InBiSe3 (single layer): setting the maximum zone-centre phonon frequency without LO shift by biaxial strain in its plane

Goal: find the biaxial strain in its plane at which the maximum zone-centre phonon frequency without LO shift of InBiSe3 (single layer) reaches 183.26 cm⁻¹, within 0.70 cm⁻¹. Calculations with PBEsol in GPAW are used to answer this. We can run at 0, +0.75, +1.5 and +3 %, with nothing in between.

At 0 %, the first calculation returns 196.52 cm⁻¹. With the starting run at the edge of the range and its value too high, all remaining candidates lie on one side. Result for +0.75 %: 193.12 cm⁻¹.

Drawing a straight line through the two latest results puts the target at about +2.92 %, so +3 % is used as the nearest available setting. Result: 182.91 cm⁻¹. This meets the tolerance. Search finished.